Screening crystals of space group P-62m for a target elastic constant C13

For 12 crystals of space group P-62m, the aim is to find one with an elastic constant C13 of 183.77 GPa (tolerance 5.00 GPa). The elastic constant C13 was obtained one candidate at a time, using PET-OMat-S in UPET. The following table lists the previously calculated mean nearest-neighbour distance of each candidate.

<table>
<tr><th>candidate</th><th>mean nearest-neighbour distance (Å)</th></tr>
<tr><td>Zr3Ti3SiGe2</td><td>2.690</td></tr>
<tr><td>Cs5AgSe3</td><td>3.203</td></tr>
<tr><td>CaMgCdS3</td><td>2.585</td></tr>
<tr><td>Zr12MnNiTe4</td><td>2.817</td></tr>
<tr><td>GaPd2</td><td>2.617</td></tr>
<tr><td>MnFeBi</td><td>2.705</td></tr>
<tr><td>Li6CoPb2</td><td>2.784</td></tr>
<tr><td>Rb5AgSe3</td><td>3.105</td></tr>
<tr><td>K5AgSe3</td><td>3.013</td></tr>
<tr><td>LiLaNi</td><td>2.791</td></tr>
<tr><td>Lu3Te3N</td><td>2.532</td></tr>
<tr><td>AlRuW</td><td>2.517</td></tr>
</table>

For crystals of space group P-62m, earlier results show that a larger mean nearest-neighbour distance mostly goes with a lower elastic constant C13. This was used to guide the choice.

Starting with MnFeBi, a value of 71.75 GPa is found.

To bring the result up, AlRuW was tried, having a smaller mean nearest-neighbour distance of 2.517 Å. It gives 184.88 GPa.

This crystal is thus the one that was sought, found after two runs.